### WSi2 (I4/mmm): setting the density of states near the Fermi level with the thickness of a film with (101) faces

Using PBEsol in VASP, we look for the thickness of a film with (101) faces that brings the density of states near the Fermi level of WSi2 (I4/mmm) to 0.37 states/eV per atom, with a tolerance of 0.01 states/eV per atom. The available settings are limited to 5.9, 8.9, 11.9 and 14.8 Å.

The first run, at 8.9 Å, gives 0.44 states/eV per atom. Too high so far. To see which way the value moves, we make a second run at 11.9 Å, which gives 0.43 states/eV per atom. The step was in the right direction, so we keep going and run at 14.8 Å. The result is 0.37 states/eV per atom. This lies within the tolerance around the target of 0.37 states/eV per atom, and the search stops after three runs.

The table below lists all the runs described above, in the order in which they were made.

| thickness (Å) | DOS within 0.2 eV of the Fermi level (states/eV per atom) |
|---|---|
| 8.9 | 0.44 |
| 11.9 | 0.43 |
| 14.8 | 0.37 |